Adjusting the shear strain between [1-100] and [0001] to set the band gap of Al2GaN3 (P6_3mc)

Using PBE in VASP, we look for the shear strain between [1-100] and [0001] that gives Al2GaN3 (P6_3mc) a band gap of 3.02 eV, within 0.01 eV. For this question the available settings are 0, +1.8, +3.6 and +5.4 %, and the answer must be drawn from among them.

At 0 %, the starting point, the result is 3.04 eV. A value that is too high at the very edge of the range leaves only one side to search. Of the settings on that side, +1.8 % comes next. It gives 3.02 eV. The target of 3.02 eV is thus met within the tolerance, and the search ends.